# Looking through crystals that contain silicon for the right formation energy

To find which of 13 crystals that contain silicon has a formation energy within 0.0300 eV/atom of -0.1619 eV/atom, I calculated the candidates in turn with PBEsol, using GPAW 26.7.0. Earlier calculations give the volume per atom for each candidate, as follows:

```
candidate	structure	volume per atom (Å³)
Si3Ge4Sn	P-4m2	23.03
TaSiGe	C2	15.10
Si5Sn3	Pm	24.92
Ti3VSi4	Pmmm	13.82
MnCo2Si	Heusler	10.84
BeSiN2	I-42d	8.42
Si4Ge5Pb	Cm	23.06
HfTaSi4	Amm2	15.34
LiFe6Si4	R-3m	11.55
LiAlSi	P4/nmm	17.56
VWSi4	Cmmm	13.06
Li4SiSnSb4	Amm2	23.45
Zn3SiGe2C3S3	P31m	14.58
```

The choice was guided by earlier results on crystals that contain silicon: those with a larger volume per atom mostly also have a higher formation energy.

I began with Si4Ge5Pb and found a formation energy of 0.1045 eV/atom.

The result exceeded the target, and a candidate with a smaller volume per atom was chosen, LiAlSi at 17.56 Å³. This gave -0.1492 eV/atom.

LiAlSi comes out at -0.1492 eV/atom, so the search ended there, after two runs in all.